The question for GaAl3N4 (P-4m2) is at which pressure its lattice parameter c reaches 8.66 Å, within 0.01 Å. We answer it with r2SCAN calculations in VASP 6.6.1. For this study, runs are limited to 0, 5, 10, 15 and 20 GPa, with nothing in between.

We start at 0 GPa and get 8.79 Å.

So far the result is too high. We know that pressure usually shortens the lattice parameters, so that points to 10 GPa as the next setting. It gives 8.66 Å.

That result is within the tolerance, which wraps up the search after two runs.